LaBO3 (Pnma): lattice parameter c as a function of pressure

A search was made for the pressure that brought the lattice parameter c of LaBO3 (Pnma) to 8.264 Å, within 0.004 Å, using calculations with SevenNet-0 in SevenNet. No settings other than 0, 1.5, 3 and 6 GPa could be used for the runs.

A first calculation was carried out at 6 GPa and gave 8.236 Å. The current value was too low, and because pressure usually shortens the lattice parameters, the search turned to the side this implied. At 1.5 GPa the result was 8.287 Å. The last two results, joined by a straight line, pointed to roughly 3.5 GPa. Since 3 GPa was the nearest available setting, the run was made there, giving 8.264 Å. The search was completed at 3 GPa, where the value of 8.264 Å met the target.